We search 11 films with (11-20) faces for an ionisation energy of 5.35 eV, within 0.04 eV, calculating one candidate at a time with PBE+D3(BJ) in GPAW 26.7.0. All structures had been relaxed with PBE before the properties were calculated with a different method. From earlier calculations, the band gap of each candidate is already known, and the values are listed below.

```
candidate	crystal structure	film	band gap (eV)
GaBAs2(11-20)	R3m	7.5 Å	0.71
CdTe(11-20)	wurtzite	11.7 Å	1.46
ZnBeTeS(11-20)	R3m	5.9 Å	1.89
GaAlP2(11-20)	P3m1	5.8 Å	1.18
SiPb(11-20)	wurtzite	4.4 Å	0.50
Cd3TeSeS(11-20)	P3m1	4.4 Å	2.18
AlInP2(11-20)	R3m	8.1 Å	1.52
AlGa2SbAs2(11-20)	P3m1	4.2 Å	1.52
MgZnSe2(11-20)	P3m1	6.2 Å	2.47
Cd2AsCl(11-20)	P3m1	4.5 Å	1.81
Al2Ga2BiSb2P(11-20)	–	9 Å, P at the surface	0.61
```

Since earlier results for films with (11-20) faces show that a larger band gap mostly comes with a higher ionisation energy, we choose the next candidate with this in mind.

Al2Ga2BiSb2P(11-20) is calculated first, and its ionisation energy is 4.77 eV. That is too low, so the next candidate should have a larger band gap: CdTe(11-20), with 1.46 eV, which gives 5.36 eV. This is the crystal we were looking for, so the search ends here after two runs.